Target: a band gap of 0.605 eV for GaInSe2 (R3m), within 0.030 eV. Parameter: biaxial strain in the (0001) plane. Method: LDA in CP2K 2026.2. Runs are limited to -2.4, -1.6, -0.8 and 0 %.

At 0 %, the calculated value is 0.242 eV.

Starting from an end setting gave a result that is too low. The search therefore proceeds in the one direction left open, to −0.8 %, where the result is 0.421 eV.

A straight line through the last two points meets the target at about −1.62 %, so the next run is at −1.6 %, the nearest available setting. It gives 0.607 eV.

This is within the tolerance, and the search ends.